# Selecting from crystals of three elements by band gap

Which of the 8 crystals of three elements reaches a band gap of 2.4 eV, within 0.1 eV, follows from calculations with PBEsol+SOC in the unnamed code, run for one candidate at a time.

Each candidate comes with a known mean atomic mass, given below.

| candidate | mean atomic mass (u) |
|---|---|
| CsHgCl3 (cubic perovskite) | 87.97 |
| Na3SbSe4 (I-43m) | 63.33 |
| BaBrF (P4/nmm) | 78.74 |
| LiInTe2 (chalcopyrite) | 94.24 |
| BaLiF3 (cubic perovskite) | 40.25 |
| BiClO (P4/nmm) | 86.81 |
| TlCdF3 (cubic perovskite) | 74.76 |
| SrHfO3 (cubic perovskite) | 62.82 |

Earlier results for crystals of three elements show that those with a higher mean atomic mass mostly have a smaller band gap. This guides the choice of candidates. BaBrF comes first and gives 4.5 eV. The value is too high, so CsHgCl3, with a higher mean atomic mass of 87.97 u, comes next and gives 0.0 eV. The last two results, joined by a straight line, point to a mean atomic mass of about 83.05 u. BiClO (86.81 u) lies nearest and gives 2.3 eV. This crystal is the one the search looks for, so the search stops here.